Calculations with PET-MAD-S 1.6 in UPET are used to find the biaxial strain in the (0001) plane at which the mean nearest-neighbour distance of Sc2Nb2CN3 (R-3m) comes to 2.201 Å, allowing a deviation of 0.001 Å. Only the settings -3, -2, -1 and 0 % are accessible to calculation.

The first run, at 0 %, gives 2.209 Å. At this stage the result is too high. It is known that stretching a crystal usually moves its atoms apart, and the search therefore moves to −1 %, where the value is 2.200 Å. It agrees with the target of 2.201 Å within the tolerance, which concludes the search. An interpolation between the runs places the exact value of 2.201 Å at approximately −0.89 %.